The task for HfB2 (P6/mmm) is to find the pressure that brings its minimum optical phonon frequency to 457 cm⁻¹, within 1 cm⁻¹, using PBEsol calculations in VASP. We can run at 0, 2.5, 5 and 10 GPa, with nothing in between.

At 5 GPa, the first calculation returns 463 cm⁻¹. The value lies above the target. Since one run cannot tell which direction helps, a second is made at 10 GPa, with 474 cm⁻¹. Drawing a straight line through the two latest results puts the target at about 2.3 GPa, so 2.5 GPa is used as the nearest available setting. Result: 457 cm⁻¹. That is within tolerance, so the search stops here.